### Solution sheet: strain along [1-100] under uniaxial stress and the band gap of AlB5N6 (P3m1)

For AlB5N6 (P3m1), the band gap should be 4.595 eV, within 0.020 eV. Which strain along [1-100] under uniaxial stress gives this? HSE06@PBE calculations in GPAW are used to find out. Relaxation of the structures was done earlier, with PBE. The choice of setting is limited to -2, -1, 0, +1 and +2 %.

Start at 0 %. The result is 4.734 eV. This is too high. One run does not show which way to go. So a second run is made at -2 %. It gives 4.428 eV. From the last two runs, a straight line puts the target at about -0.9 %. The nearest setting is -1 %. There we get 4.581 eV. That is close enough. The search took three runs.